Aim: the number of layers that brings the band gap of ZnCl2 (P4_2/nmc) to 4.039 eV, within 0.020 eV. Method: PBE+D3(BJ) in Quantum ESPRESSO 7.5. The set of settings I can compute is fixed to 1, 2, 3 and 5 layers, and no other setting can be checked.

At 5 layers, the first calculation yields 3.886 eV.

I began at the extreme setting of the range. That result fell short of the target, which leaves only the settings on one side. With 2 layers I get 4.050 eV. The result lies within the tolerance. I end the search after two runs.